Which of 11 crystals of space group P-6m2 that contain tellurium has a density of 5.789 g/cm³, within 0.100 g/cm³? We calculate the density for one candidate at a time, with r2SCAN+rVV10 in VASP.

The mean atomic mass of every candidate is already known. The table lists it.

\begin{tabular}{lr}
\hline
candidate & mean atomic mass (u) \\
\hline
TiMoTe4 & 109 \\
Cr2SbTe & 88 \\
WTeSe & 130 \\
NbReTe4 & 132 \\
MnTeS & 72 \\
CdPbTe2 & 144 \\
WMoTe2S2 & 100 \\
HfMoTe2S2 & 99 \\
ZnSnTeSe & 98 \\
TiMoTe2S2 & 77 \\
ZrMoTe2S2 & 84 \\
\hline
\end{tabular}

Among crystals of space group P-6m2 that contain tellurium, a higher mean atomic mass mostly goes with a higher density, according to earlier results. The search uses this to pick the next candidate. We start with TiMoTe4. The result is 6.749 g/cm³. The result is above the target. We turn to a crystal with a lower mean atomic mass: Cr2SbTe, at 88 u. Its result is 6.654 g/cm³. Too high. MnTeS has a lower mean atomic mass, namely 72 u, so it comes next. It gives 5.343 g/cm³. A linear estimate points to a mean atomic mass near 77 u. The nearest remaining candidate is TiMoTe2S2, with 77 u. Its result is 5.800 g/cm³. That is close enough to 5.789 g/cm³. The search among the crystals ends here.